Searching point defects in crystals that contain magnesium for a given maximum gap near the Fermi level

The goal is to find, among 10 point defects in crystals that contain magnesium, a crystal whose maximum gap near the Fermi level is 3.77 eV to within 0.10 eV. The maximum gap near the Fermi level was computed with PBEsol in VASP 6.6.1, candidate by candidate.

From earlier calculations we already know the change in volume per atom of every candidate:

| candidate | crystal structure | defect | change in volume (%) |
|---|---|---|---|
| CaMg2Bi2 | P-3m1 | Li-doped, cell of 30 atoms | −0.7 |
| MgZn3O4 | P3m1 | 8.33% In | 2.6 |
| Mg2ZnCdS4 | R-3m | 6.25% Cl | 1.1 |
| Mg4ZnO5 | C2/m | Al-doped, cell of 30 atoms | 1.4 |
| MgCr2O4 | I4_1/amd | Zn-doped, cell of 28 atoms | −0.1 |
| Mg3CdF8 | Cmcm | In-doped, cell of 24 atoms | 6.3 |
| Mg2HfSiO6 | R3 | Sb-doped, cell of 40 atoms | 0.6 |
| MgZn2O3 | Cmc2_1 | 16.7% N | 0.9 |
| Mg3ZnO4 | Cm | 8.33% Al, −1.5% biaxial strain in the (11-20) plane | 0.1 |
| MgCd5Te3Se3 | P3m1 | S-doped, cell of 36 atoms | −1.9 |

Looking at earlier results for point defects in crystals that contain magnesium, those with a larger change in volume per atom tend to have a larger maximum gap near the Fermi level. I used that to pick candidates.

1. First up: Zn-doped MgCr2O4, with a maximum gap near the Fermi level of 1.31 eV.
2. The value falls short, so the search moves to a larger change in volume per atom. In-doped Mg3CdF8, with 6.3 %, comes out at 3.83 eV.

This crystal fits 3.77 eV, which means the search is over after two runs.